## Finding the right strain along [1-100] under uniaxial stress for the volume per atom of GaN (wurtzite)

The goal is to find the strain along [1-100] under uniaxial stress at which the volume per atom of GaN (wurtzite) comes to 11.471 Å³, give or take 0.009 Å³. The tool for this is WC, run in Quantum ESPRESSO. Runs were possible at a fixed set of values, namely -1, 0, +1 and +2 %.

A first run at 0 % returns 11.409 Å³.

The result is too low. Basic physics says that stretching a crystal usually gives it more volume. This makes +2 % the sensible next setting. It returns 11.524 Å³.

By a linear estimate, the target lies near +1.1 %. The next run uses the closest setting, +1 %. It returns 11.467 Å³.

It lies within the tolerance of the target. No further run is needed.